This entry records a search for the pressure at which Hf3Ti4N7 (R-3m) attains a density of 9.61 g/cm³ to within 0.03 g/cm³, using PET-OMAD-S in UPET. For this question the available runs cover 0, 4, 8 and 16 GPa only.

Starting at 4 GPa, the calculation gives 9.75 g/cm³.

The value so far is too high, and since pressure raises the density, the next setting to try is 0 GPa, which gives 9.60 g/cm³.

This result lies within the tolerance, and the search ends.